The aim is to identify, from 14 crystals that contain titanium, a crystal whose Debye temperature equals 496.3 K with a tolerance of 8.0 K. Candidates are calculated one after another with PET-OMat-S in UPET. The table below gives the volume per atom of each candidate, taken from previous calculations.

```json
[
  {"candidate": "SrTiGa4", "structure": "P6/mmm", "volume per atom (Å³)": 20.953},
  {"candidate": "TiPt7Si5Ge3", "structure": "Pm", "volume per atom (Å³)": 16.002},
  {"candidate": "TiNb2VO8", "structure": "C2/m", "volume per atom (Å³)": 11.589},
  {"candidate": "TiTaCo6", "structure": "P4/mmm", "volume per atom (Å³)": 11.722},
  {"candidate": "TiNi3Ru3W", "structure": "Pmm2", "volume per atom (Å³)": 13.103},
  {"candidate": "Ti3CoPd2Ge3", "structure": "Amm2", "volume per atom (Å³)": 15.172},
  {"candidate": "Ti3Co", "structure": "P4/mmm", "volume per atom (Å³)": 15.027},
  {"candidate": "Ti4CS", "structure": "I-4m2", "volume per atom (Å³)": 15.370},
  {"candidate": "TiNb6N7", "structure": "R-3m", "volume per atom (Å³)": 10.839},
  {"candidate": "Ti3Ta3Al2", "structure": "R32", "volume per atom (Å³)": 17.134},
  {"candidate": "TiFeBi2O6", "structure": "R-3", "volume per atom (Å³)": 13.034},
  {"candidate": "Ti2MnPbO6", "structure": "R3", "volume per atom (Å³)": 12.103},
  {"candidate": "Hf4TiB5", "structure": "Immm", "volume per atom (Å³)": 13.638},
  {"candidate": "Ti2Ni3S2", "structure": "R-3m", "volume per atom (Å³)": 13.548}
]
```

Among crystals that contain titanium, previous calculations show that a larger volume per atom generally accompanies a lower Debye temperature. The selection is informed by this correlation. We begin with TiNi3Ru3W, for which the Debye temperature is 452.4 K. The result is below the target, so TiTaCo6, with a smaller volume per atom of 11.722 Å³, is calculated next and gives 467.7 K. With the value too low, a smaller volume per atom is sought, and TiNb6N7 (10.839 Å³) is selected. It returns 493.3 K. As this matches the target within the tolerance, the crystal sought has been found and the search terminates.